To find the thickness of a film with (100) faces giving RuO2 (rutile) a mean nearest-neighbour distance of 1.9068 Å (tolerance 0.0010 Å), a series of PBEsol calculations was carried out in Quantum ESPRESSO 7.5. Runs can be carried out at 4.5, 6.7, 8.9 and 11.2 Å, and nowhere in between.

Starting at 11.2 Å, the result is 1.9178 Å. A value above the target from the first run, taken at an end of the range, leaves only one direction open. Next in that direction is 8.9 Å, with a result of 1.9115 Å. Still short of the target, though in the right direction. Going further, to 6.7 Å, gives 1.9071 Å. The result is within the tolerance, and no further runs are needed.